For AlCu (C2/m), the biaxial strain in the (100) plane is varied until the volume per atom reaches 14.606 Å³ within 0.050 Å³. All runs use PBE in VASP 6.6.1. The set of permitted settings is limited to -2.4, -1.2, 0, +1.2 and +2.4 %.

At −2.4 %, the first run yields 13.670 Å³. The current value is too low. Since stretching a crystal usually gives it more volume, the next run uses −1.2 %, which gives 13.887 Å³. A straight line through the last two runs reaches the target at about +2.8 %. The nearest available setting is +2.4 %, which gives 14.604 Å³. That lies within the tolerance, which ends the search.